This search determines which of 14 crystals that contain zinc reaches a formation energy of -1.061 eV/atom within 0.050 eV/atom. The formation energy is obtained with PBEsol in VASP, for one candidate per run.

Table: mean nearest-neighbour distance of each candidate, taken from earlier calculations.

| candidate | mean nearest-neighbour distance (Å) |
|---|---|
| Ca2Zn3O5 (R3m) | 2.0092 |
| Zn3HgTe4 (Cm) | 2.6523 |
| MnZnC2O6 (R-3) | 1.4632 |
| ZnCd3O4 (Pmm2) | 2.1264 |
| ZnSnTe2 (P-4m2) | 2.7555 |
| Zn2InCuS4 (I-42m) | 2.3147 |
| Sr3Zn6Sb5As (P31m) | 2.7351 |
| CsZnP (P-6m2) | 2.8002 |
| ZnRu2Si (P4/mmm) | 2.5168 |
| ZnAlSbS (R3m) | 2.4181 |
| Zn3CdSe4 (P3m1) | 2.4649 |
| Zn3Se2S (P-3m1) | 2.5794 |
| MgZn3Se4 (P-4m2) | 2.4617 |
| ZnCl2 (Pna2_1) | 2.2635 |

Earlier results for crystals that contain zinc show that those with a larger mean nearest-neighbour distance mostly have a higher formation energy. This guides the choice of candidates. The search begins with Zn3CdSe4, which gives -0.617 eV/atom. To lower the result, ZnCd3O4 is chosen, whose mean nearest-neighbour distance is smaller (2.1264 Å). Its value is -1.095 eV/atom. This crystal meets the criterion, which concludes the search.